For GaN (wurtzite), the strain along [11-20] under uniaxial stress is sought at which the band gap equals 2.321 eV to within 0.004 eV. The runs are done with r2SCAN in the unnamed plane-wave code. Geometries were taken from a prior relaxation with PBEsol. Runs are available only at 0, +0.5, +1 and +1.5 %.

The first run, at 0 %, gives 2.348 eV. The starting setting lay at the limit of the range, and its value exceeded the target. All remaining candidates lay on one side of it. +0.5 % was tried next and gave 2.321 eV. The target of 2.321 eV is met within the tolerance, and the search is complete.